The search covers 10 crystals of space group P4/mmm and seeks a mean nearest-neighbour distance of 2.07 Å, within 0.02 Å. Each step is one MACE-MPA-0 calculation in MACE.

Already known for every candidate is its mean atomic mass:

```
candidate,mean atomic mass (u)
HfGe2SnO6,54
LiAgBrCl,58
Ti3GeO8,29
La2AlFeO6,46
K2TaVO6,41
TiWN2,65
HfVCN,64
Re3MoO12,53
ZnFeCo2,60
SrSn2PbO6,63
```

Earlier results for crystals of space group P4/mmm show that those with a higher mean atomic mass mostly have a larger mean nearest-neighbour distance. This guides the choice.

For SrSn2PbO6, the first candidate, the mean nearest-neighbour distance is 2.22 Å.

Since the value is too high, the next candidate has a lower mean atomic mass: LiAgBrCl, with 58 u. Result: 2.81 Å.

Here the rule of thumb fails: LiAgBrCl moved the result away from the target. Mean atomic mass is not the whole story. The search goes on. To lower the result, the next crystal has a lower mean atomic mass: K2TaVO6, 41 u, giving 2.11 Å.

Too high, so next a crystal with a lower mean atomic mass: Ti3GeO8, at 29 u. It gives 2.08 Å.

That is the crystal we were looking for, found after four runs.